### Finding a crystal with a chosen density among crystals that contain tantalum

We search 10 crystals that contain tantalum for a density of 7.216 g/cm³, allowing 0.200 g/cm³ either way. One candidate at a time, the density is calculated with r2SCAN in VASP.

For every candidate, the mean atomic mass is known in advance and listed below.

\begin{tabular}{lr}
\hline
candidate & mean atomic mass (u) \\
\hline
ScTa (P-3m1) & 113 \\
TiTaNbAl9 (Cm) & 47 \\
Ta2SbAsO8 (P1) & 57 \\
Ta2VC3 (C2/c) & 75 \\
TiTa2NbN4 (P2/m) & 70 \\
LaTa2AlO8 (C2) & 55 \\
TaNb2MoAs4 (Pmm2) & 95 \\
TaCr2CN2 (Amm2) & 54 \\
Ta2Nb3VN6 (P3m1) & 65 \\
Ta4Cu3 (P6/mmm) & 131 \\
\hline
\end{tabular}

When choosing among crystals that contain tantalum, it helps that a higher mean atomic mass has mostly gone with a higher density in earlier results for such crystals. We let this guide the search.

1. Starting with TiTaNbAl9, we find a density of 4.989 g/cm³.
2. That is too low, so next we take a crystal with a higher mean atomic mass: TiTa2NbN4, whose mean atomic mass is 70 u. It gives 11.114 g/cm³.
3. A linear estimate from the last two results suggests a mean atomic mass of roughly 55 u. LaTa2AlO8, with 55 u, is the nearest candidate left, and its result is 6.952 g/cm³.
4. Joining the last two results with a straight line points to a mean atomic mass of about 56 u. Among the remaining crystals, Ta2SbAsO8 is closest with 57 u. It yields 7.142 g/cm³.

This crystal matches the target of 7.216 g/cm³, so the search ends after four runs.